# Control of density in In5AsP4 (Imm2) by strain along [010] under uniaxial stress

For In5AsP4 (Imm2), we seek the strain along [010] under uniaxial stress that yields a density of 4.735 g/cm³ to within 0.005 g/cm³, by means of GFN1-xTB calculations in tblite 0.8.0. The settings considered here are limited to -3, -1.5, 0, +1.5 and +3 %.

Starting at 0 %, we obtain 4.778 g/cm³. The present value is too high. Because stretching a crystal usually lowers its density, the appropriate next setting is +1.5 %, and this yields 4.754 g/cm³. A linear estimate based on the last two runs places the target near +2.7 %. The closest setting available is +3 %, which yields 4.733 g/cm³. The target is reproduced within the tolerance, and the search terminates at this point.

A chronological summary of all runs discussed above is provided in the table that follows.

```
strain (%)  density (g/cm³)
0                     4.778
1.5                   4.754
3                     4.733
```